**Target minimum direct gap of GaN (wurtzite): search over shear strain between [1-100] and [11-20]**

The shear strain between [1-100] and [11-20] at which the minimum direct gap of GaN (wurtzite) comes to 1.977 eV, within 0.010 eV, is sought. Calculations were performed with PBE+D3(BJ) in GPAW. Prior to these calculations, all structures were relaxed with PBEsol. No settings other than 0, +2.25, +4.5 and +6.75 % were considered in the calculations.

The search is started at 0 %, where 2.051 eV is obtained.

The extreme setting used first gave too high a value. Consequently, only the settings on one side were left to be tried, and the run with +2.25 % followed, yielding 1.979 eV. The target 1.977 eV is thereby reached within the tolerance, and no further runs were made.